**Search over strain along [001] under uniaxial stress for a target basal-plane lattice thermal conductivity at 300 K in SnO2 (rutile)**

Which strain along [001] under uniaxial stress gives SnO2 (rutile) a basal-plane lattice thermal conductivity at 300 K of 32.17 W/(m K), within 0.04 W/(m K)? Runs with PBEsol in VASP are used to find it. Runs are available only at -1, -0.5, 0, +0.5 and +1 %.

The first run, at 0 %, gives 32.41 W/(m K). This is above the target. A second run at -0.5 % is needed to see the trend. It gives 32.60 W/(m K). The last two runs, joined by a straight line, point to about +0.63 %. The next run is at +0.5 %, the nearest setting. It gives 32.16 W/(m K). This meets the target. At +0.5 %, the value is 32.16 W/(m K).